**Finding the strain along [1-100] under uniaxial stress that gives Ag (R-3m) the wanted volume per atom**

Which strain along [1-100] under uniaxial stress gives Ag (R-3m) a volume per atom of 16.49 Å³, within 0.02 Å³? Calculations with PET-OMAD-S in UPET will tell us. The runs available to us cover -3, -1.5, 0, +1.5 and +3 %, and nothing in between.

Starting with 0 %, the result is 16.63 Å³. We are too high at this point. The physics helps here: stretching a crystal usually gives it more volume. So we move to -1.5 %, and that gives 16.54 Å³.

A linear estimate from the last two runs points to about -2.3 %. Taking the nearest available setting, -3 %, we get 16.49 Å³. That is within the tolerance, so we stop.